The study seeks the biaxial strain in the (001) plane at which SmMn2Si2 (I4/mmm) has a mean nearest-neighbour distance of 2.5150 Å, within 0.0020 Å. We run MACE-MPA-0 in MACE 0.3.16 to find it. Runs are available at -3, -2, -1 and 0 % and at no other setting.

We start at −1 % and obtain 2.5045 Å.

With the value too low, the study turns to the side that the physics favours, because stretching a crystal usually moves its atoms apart. It runs 0 % and obtains 2.5148 Å. The value is close enough to the target, so the search concludes after two runs.